This search covers 14 crystals of space group C2/c. The goal is a minimum direct gap of 3.38 eV within 0.10 eV, and we calculate candidates one at a time using PBE in CP2K 2026.2. We took structures that had already been relaxed with PBEsol. The table below lists the mean atomic mass of each candidate, which is already known.

| candidate | mean atomic mass (u) |
|---|---|
| Ag2GeO2 | 64.07 |
| Ca2VN3 | 28.85 |
| MgTeH2O5 | 25.99 |
| Ba2TeO5 | 60.28 |
| RbSbO2 | 59.81 |
| KNaTiO3 | 26.33 |
| KFeSe2 | 63.22 |
| SrC2N2O2 | 24.52 |
| Sn2TeO5 | 55.63 |
| Sc2AlN3 | 26.49 |
| Li2HfO3 | 40.06 |
| KFeS2 | 39.77 |
| Mg2Te3O8 | 43.03 |
| LiSbO2 | 40.17 |

Earlier results for crystals of space group C2/c show that those with a higher mean atomic mass mostly have a smaller minimum direct gap, which helps choose where to look next.

To start, we calculate RbSbO2 and get 2.17 eV. Too low a value calls for a lower mean atomic mass. The candidate Mg2Te3O8, with 43.03 u, is calculated next and gives 3.42 eV. This is the crystal we were looking for, so the search stops here.